# MoSe2 (R3m): finding the strain along [11-20] under uniaxial stress that gives the wanted density

Here the goal is a density of 6.67 g/cm³ for MoSe2 (R3m), within 0.01 g/cm³, and the setting to vary is strain along [11-20] under uniaxial stress. All runs use rVV10 in the unnamed code. As for the grid, it covers -3, -2, -1 and 0 % and nothing in between, since no other settings could be run.

A first run at 0 % yields 6.60 g/cm³. Given that stretching a crystal usually lowers its density and that the result is too low, -2 % is next. That run returned 6.67 g/cm³. Close enough: the result is within tolerance, and two runs were needed in total.